Among 11 crystals that contain nickel, the aim is a maximum zone-centre phonon frequency without LO shift of 182.31 cm⁻¹ (tolerance 7.00 cm⁻¹). Candidates are calculated one by one using SevenNet-0 in SevenNet. Previous calculations provide the following values of volume per atom for the candidates:

| candidate | structure | volume per atom (Å³) |
|---|---|---|
| NiAgRu2 | P4mm | 14.123 |
| NiPdPb | P4/nmm | 17.613 |
| Al2NiPd | P2_1/m | 13.503 |
| Ni6Pd2SiGe7 | Pm | 14.176 |
| CdNiAu3Se4 | P-43m | 25.878 |
| Co2Ni | CdI2 type | 10.879 |
| FeCo4Ni | P3m1 | 10.878 |
| ZrNiSn | P-62m | 18.045 |
| CoNi2Pt2Si4 | P3m1 | 14.083 |
| CoNi2Ge6 | I4/mmm | 15.551 |
| FeNi | P4/mmm | 11.299 |

For crystals that contain nickel, a lower maximum zone-centre phonon frequency without LO shift has mostly been found together with a larger volume per atom, and the selection relies on this.

For FeNi, the first candidate, the maximum zone-centre phonon frequency without LO shift comes out as 283.74 cm⁻¹. The value is too high. Next comes CoNi2Ge6, with a larger volume per atom of 15.551 Å³, giving 215.46 cm⁻¹. A linear estimate from the last two results places the target near a volume per atom of 17.615 Å³. The closest remaining candidate, NiPdPb at 17.613 Å³, yields 180.57 cm⁻¹. No further candidates need to be examined, since this crystal meets the tolerance.